The search described below seeks the pressure at which Sc2TaNbSe6 (R3) has a lattice parameter c of 19.527 Å, within 0.010 Å, with every run done with PBE in VASP. Runs are available at 0, 0.5, 1 and 2 GPa and at no other settings, which means the setting in question can only be one of these.

Starting at 0 GPa, the calculation gives 19.584 Å.

It is known that pressure usually shortens the lattice parameters. With the current value too high, this pointed the search toward 0.5 GPa, and the run there gave 19.521 Å. This lies within the tolerance, so the search ends here after two runs.